This entry searches 12 crystals that contain indium for one with an elastic constant C12 of 72 GPa, within 4 GPa. Candidates are calculated one by one with PBE in VASP. The table below gives the volume per atom of every candidate. These values come from earlier calculations.

```
candidate   structure  volume per atom (Å³)
InAg3      Cu3Au type                 19.00
InCd          WC type                 25.67
Zr3InN4         Pm-3m                 12.52
In2AsP          P-4m2                 28.03
CuInS2       P6_3/mmc                 23.58
Na2LiInP2       P-4m2                 20.96
LuGaIn2O6       P-6m2                 13.20
Ga2InP3        P6_3mc                 22.68
CaLiInF6        P-31c                 13.89
InAuP2          P-4m2                 23.06
In3BrCl2        P-6m2                 34.72
InAgPCl          P3m1                 27.20
```

For crystals that contain indium, earlier results indicate that the elastic constant C12 is mostly lower where the volume per atom is larger. The search uses this to decide which candidate to try.

The first candidate is In3BrCl2. Its elastic constant C12 is 14 GPa. Below the target. A smaller volume per atom is needed, so InCd comes next, with 25.67 Å³. Its result is 34 GPa. This is too low. The next candidate is InAg3, whose volume per atom is smaller, at 19.00 Å³. It gives 73 GPa. That matches 72 GPa. Search done after three runs.